## Searching crystals that contain lead for a chosen minimum direct gap

Out of 11 crystals that contain lead, one with a minimum direct gap of 5.86 eV is sought, within 0.10 eV. Each candidate is calculated in turn with GLLB-SC in GPAW. Before these calculations, the structures had been relaxed with r2SCAN.

The mean atomic mass is already known for every candidate:

<table>
<tr><th>candidate</th><th>structure</th><th>mean atomic mass (u)</th></tr>
<tr><td>PbClF</td><td>P6_3/mmc</td><td>87.2</td></tr>
<tr><td>PbBrCl</td><td>Cmmm</td><td>107.5</td></tr>
<tr><td>CdPbSe2</td><td>P-4m2</td><td>119.4</td></tr>
<tr><td>PbTe</td><td>P6_3/mmc</td><td>167.4</td></tr>
<tr><td>MgPbTeSe</td><td>P3m1</td><td>109.5</td></tr>
<tr><td>CdPbSeS</td><td>Pmm2</td><td>107.7</td></tr>
<tr><td>HgPb3Se2S2</td><td>Cm</td><td>130.5</td></tr>
<tr><td>Pb8Se5S3</td><td>P2/m</td><td>134.3</td></tr>
<tr><td>Ga2PbTe4</td><td>Cccm</td><td>122.4</td></tr>
<tr><td>PbTe</td><td>rock salt</td><td>167.4</td></tr>
<tr><td>HfPbO3</td><td>cubic perovskite</td><td>86.7</td></tr>
</table>

The search relies on a trend seen in earlier results for crystals that contain lead. Those with a higher mean atomic mass mostly have a smaller minimum direct gap.

The first calculation, for PbBrCl, gives 4.71 eV. The value lies below the target, so the next candidate needs a lower mean atomic mass. PbClF, with 87.2 u, gives 5.82 eV. That matches the target of 5.86 eV, so this is the crystal sought. The search stops here.